# Strain along [001] under uniaxial stress required for a target volume per atom of Y2ScInN4 (C2/m)

Target: a volume per atom of 13.029 Å³ for Y2ScInN4 (C2/m), within 0.020 Å³, set by strain along [001] under uniaxial stress. Runs use PET-MAD-S 1.6+D3(BJ) in UPET. Runs can be performed at -2.4, -1.2, 0, +1.2 and +2.4 % and at no other setting.

A first run at 0 % yields 13.147 Å³. The value so far is too high. Since stretching a crystal usually gives it more volume, the next setting is -2.4 %, which gives 12.988 Å³.

With the target between the results at -2.4 % and 0 %, the next run at -1.2 % gives 13.067 Å³. No setting meets the tolerance. The target 13.029 Å³ lies between the results for -2.4 % and -1.2 %, but neither is close enough. The nearest is -1.2 %, with 13.067 Å³. Linear interpolation reaches the target at about -1.8 %.

All runs described above, in order of execution:

```
strain (%)	volume per atom (Å³)
0	13.147
-2.4	12.988
-1.2	13.067
```